Finding the biaxial strain in the (001) plane that gives HfIn2GeO7 (Cm) a target minimum direct gap

Problem: find the biaxial strain in the (001) plane for which the minimum direct gap of HfIn2GeO7 (Cm) is 2.32 eV, within 0.01 eV. Method: calculations with PBEsol, carried out in GPAW. We are restricted to runs at -3, -1.5, 0, +1.5 and +3 %.

A first run is made at +1.5 %, and it gives 2.42 eV. The first result exceeds the target. A second point is needed to see the direction, so we calculate at 0 % and get 2.50 eV. A linear estimate based on the last two runs gives about +3.4 %. Running at the nearest setting, +3 %, yields 2.32 eV. Since this value lies within the tolerance, no further run is needed.

To close, the runs are gathered in one table, kept in the order in which they were made.

| strain (%) | minimum direct gap (eV) |
|---|---|
| 1.5 | 2.42 |
| 0 | 2.50 |
| 3 | 2.32 |